Choosing among crystals of space group Imm2 by transverse speed of sound

In this exercise, the transverse speed of sound of 16 crystals of space group Imm2 is calculated one candidate at a time, using MACE-MPA-0 in MACE 0.3.16, until one comes within 0.080 km/s of 3.853 km/s. From previous calculations we already know the volume per atom of each candidate. These values are collected in the following table.

```
candidate    volume per atom (Å³)
AlIn4AsP4                    25.9
Nb2V2CN3                     10.1
In3SbN2                      20.6
PdPtW                        15.3
Ti2AlAs                      16.5
Mg3TeSeS                     28.1
HfTiNb2Si8                   15.1
AlGa6Sb7                     29.8
Co3PtRuSi10                  14.0
Co2NiCu                      11.2
CoNi3Rh                      11.8
CoNiRuSi6                    13.9
Mg2GeH2O5                    12.8
Zn4CuO5                      12.4
ZrTiCrN3                     10.2
Ge5Sn3C2                     21.3
```

Among crystals of space group Imm2, a larger volume per atom has mostly gone with a lower transverse speed of sound in earlier results. This helps us decide which candidate to try.

1. The first candidate is Zn4CuO5, whose transverse speed of sound comes out at 2.393 km/s.
2. To bring the value up, we pick a crystal with a smaller volume per atom: ZrTiCrN3, at 10.2 Å³. This gives 3.834 km/s.

That is within the tolerance, so the search ends here after two runs.